## Ionisation energy of Hf3Se5S (single layer) as a function of biaxial strain in its plane

The aim is to find the biaxial strain in its plane at which Hf3Se5S (single layer) has an ionisation energy of 6.09 eV, within 0.01 eV. The ionisation energy is calculated with PBE in CP2K. The available settings are limited to 0, +0.8, +1.6 and +2.4 %.

At 0 %, the first run yields 5.88 eV. Settings on only one side remain after the first run, at an extreme setting, returned a value that is too low. Running +1.6 % next gives 6.03 eV. A linear estimate from the last two runs places the target near +2.24 %. The closest setting that can be run is +2.4 %, and it gives 6.10 eV. This meets the target of 6.09 eV within the tolerance, and no further runs are needed.